### Locating the biaxial strain in the (001) plane at which BaSrTi2O6 (Fm-3m) attains a prescribed mean nearest-neighbour distance

We ask what biaxial strain in the (001) plane brings the mean nearest-neighbour distance of BaSrTi2O6 (Fm-3m) to 2.1370 Å, allowing a deviation of 0.0007 Å. The answer is sought through calculations with PBEsol in Quantum ESPRESSO 7.5. The search is confined to the settings -0.75, 0, +0.75 and +1.5 %, since these are the only ones at which a run can be made.

Starting at +0.75 %, one obtains 2.1349 Å. It is known that stretching a crystal usually moves its atoms apart. With the current value too low, this fixes the side on which the search must continue, and the run with +1.5 % returned 2.1382 Å. The search therefore stops here. The target value 2.1370 Å lies between the results for the adjacent settings +0.75 % and +1.5 %, but both miss it by more than the tolerance allows. The better of the two is +1.5 %, with 2.1382 Å, while a straight line through both results meets the target at approximately +1.23 %.